We determine the biaxial strain in the (100) plane at which the minimum direct gap of SiO2 (I4_1/amd) reaches 7.6 eV within 0.1 eV, using HSE06@PBE calculations in GPAW. Before the present calculations, each structure was relaxed with PBEsol. We considered exclusively the values 0, +1.5, +3 and +4.5 %.

We start at 0 % and obtain 8.9 eV.

Starting from the outermost setting produced a result that was too high. This leaves one side of the range, and +1.5 % is tried next, giving 8.5 eV.

From a straight line through the two latest results, the target lies near +4.9 %. We use +4.5 %, the closest setting, and obtain 7.6 eV.

This lies within the tolerance of the target, so the search ends after three runs.